We want to find the biaxial strain in the (001) plane at which ZrHf3C2N2 (I4/mmm) has a volume per atom of 11.97 Å³, to within 0.02 Å³, using r2SCAN calculations in VASP. Calculations are available only at the following settings: -2.25, -1.5, -0.75 and 0 %.

We begin at 0 % and obtain 12.10 Å³.

The value so far is too high. Since stretching a crystal usually gives it more volume, the next setting to try is -0.75 %, which gives 11.96 Å³. The result lies within the tolerance of the target value, so no further runs are needed.